**The mean nearest-neighbour distance of TiGa (P4/mmm) as a function of biaxial strain in the (001) plane**

The aim is to determine at which biaxial strain in the (001) plane the mean nearest-neighbour distance of TiGa (P4/mmm) reaches 2.732 Å, within 0.003 Å. This is addressed with calculations at the r2SCAN level in VASP 6.6.1. Calculations are available only at -2.4, -1.2, 0, +1.2 and +2.4 %.

The first run, at 0 %, gives 2.793 Å.

So far the result is too high. It is known that stretching a crystal usually moves its atoms apart. The search therefore moves to -2.4 %, and the result there is 2.732 Å.

This satisfies the tolerance. The search therefore ends, having required two runs in total.